Task: among 9 crystals of two elements, find one with a basal-plane Drude plasma energy of 7.80 eV, within 0.20 eV. Each candidate is calculated separately with WC in SIESTA. For each candidate, the volume per atom was obtained in earlier calculations. The values are collected here.

```
candidate  structure  volume per atom (Å³)
AlAg          P4/mmm                 16.33
Na2Li          P-3m1                 31.68
CaSi2      CdI2 type                 21.06
PdTe2      CdI2 type                 24.50
SrSi2      CdI2 type                 23.09
CuPt         WC type                 13.55
LiAg        I4_1/amd                 15.65
AuPd          P4/mmm                 15.93
LiPt         WC type                 13.58
```

In earlier results for crystals of two elements, crystals with a larger volume per atom mostly show a lower basal-plane Drude plasma energy. That is the rule used here to select candidates.

First, AuPd is calculated, giving 6.64 eV. The result is too low, so the search moves to a smaller volume per atom. For CuPt, with 13.55 Å³, the value is 7.78 eV. Here the search ends, since this is the crystal we wanted.